Selection of a crystal with a given volume per atom from a set of crystals of four elements

Among 15 crystals of four elements, the one with a volume per atom of 13.3 Å³, within 0.7 Å³, is sought. The volume per atom is calculated for one candidate at a time with PBEsol in VASP.

The table below summarizes the mean atomic mass of each candidate, which does not need to be calculated.

\begin{tabular}{lrr}
\hline
candidate & structure & mean atomic mass (u) \\
\hline
Lu2TiCoO6 & Fm-3m & 55 \\
Mg2Ge2Sb3As & C2 & 79 \\
BaSrMn2O6 & P-6m2 & 43 \\
Al3InSb2As2 & P-4m2 & 74 \\
TiNbSbO6 & P-1 & 40 \\
Y3Sc2BN6 & P2/m & 38 \\
TaNbVC3 & P-6 & 60 \\
HfTi2VO8 & Cm & 38 \\
CdCu2SnSe4 & Aem2 & 84 \\
YScGa2N4 & P4/mmm & 41 \\
ScGaTe2H2 & Pmm2 & 62 \\
BaFe2BiP & I4mm & 98 \\
Ba2ScNbO6 & Fm-3m & 51 \\
ZrTi3S6O2 & Amm2 & 38 \\
MgIn2SnAs4 & P1 & 84 \\
\hline
\end{tabular}

For crystals of four elements, a higher mean atomic mass has been found in earlier results to go mostly with a larger volume per atom, and the selection was guided accordingly.

The first candidate is CdCu2SnSe4, for which a volume per atom of 24.2 Å³ is obtained. A crystal with a lower mean atomic mass is required because the result lies above the target. Ba2ScNbO6, with a mean atomic mass of 51 u, is calculated next and gives 13.7 Å³. This is within the tolerance of the target, 13.3 Å³, and this crystal is therefore identified as the one sought. The search ended after two runs.